# Locating the thickness of a film with (11-20) faces at which ZnHgSeS (P3m1) attains a given band gap

We sought the thickness of a film with (11-20) faces at which the band gap of ZnHgSeS (P3m1) reaches 2.21 eV to within 0.04 eV, using rSCAN calculations in VASP. The crystal structures used in these calculations had previously been relaxed with PBEsol. Runs are available at 4, 6.1, 8.1 and 10.1 Å and at no other settings.

At 6.1 Å, the initial run gave a value of 1.87 eV.

The result lies below the target. To establish the trend, a second point was calculated at 10.1 Å, giving 1.39 eV.

Since the change was in the wrong direction, the next run was placed on the other side, at 4 Å, which yielded 2.20 eV.

With this value inside the tolerance, the search was concluded.